**Co2C (Pnnm): the thickness of a film with (100) faces required for a given density of states near the Fermi level**

Calculations with PBE in GPAW were used to find the thickness of a film with (100) faces at which Co2C (Pnnm) has a density of states near the Fermi level of 1.6 states/eV per atom, within 0.1 states/eV per atom. The crystal structures had been relaxed with PBEsol before these calculations were made. The settings at which runs are possible are limited to 4.3, 6.5, 8.6 and 10.8 Å.

At 8.6 Å, the first run gave 1.3 states/eV per atom. Too low a value was obtained, and one run does not show which way to go. A second run at 10.8 Å gave 1.2 states/eV per atom. This moved away from the target, and the next run was made on the other side, at 6.5 Å. It gave 1.4 states/eV per atom. The direction was right but the step too short, so the search went on to 4.3 Å, which gave 1.6 states/eV per atom. With this result the target of 1.6 states/eV per atom is reached within the tolerance, and the search was ended after four runs.